We searched for the share of Ca replaced by Mg that brought the lattice parameter a of CaF2 (fluorite) to 5.29 Å, within 0.03 Å, using MACE-MPA-0 calculations performed with MACE. The grid of settings comprised 0, 25, 50, 75 and 100 % only.

A first calculation was made at 75 % and gave 5.13 Å. Since the value was below the target and one run gave no indication of direction, a second calculation was performed at 25 %, yielding 5.41 Å. The straight line through the previous two runs crossed the target at about 46 %. At 50 %, the setting nearest to this, the value was 5.28 Å. The value was within the tolerance, and the search was complete after three runs.